## Tuning the uniaxial stress of Al4Pt3Ir (R3) by strain along [0001] under uniaxial stress

This search concerned the strain along [0001] under uniaxial stress needed for Al4Pt3Ir (R3) to reach a uniaxial stress of 3.7 GPa, within 0.4 GPa. The uniaxial stress was calculated with PBEsol, using VASP. The calculations were restricted to the settings -2, -1, +1 and +2 %, and no other values were accessible.

Starting at -2 %, the first result was -4.0 GPa. At this stage the result was too low. It is known that more stretching needs more tensile stress, so the search moved to -1 %. There the value was -2.0 GPa. A linear estimate from the last two runs put the target at about +1.9 %, so the next run was made at the nearest available setting, +2 %. It gave 3.7 GPa. That value was close enough to 3.7 GPa, and no further runs were made. In total the search took three runs.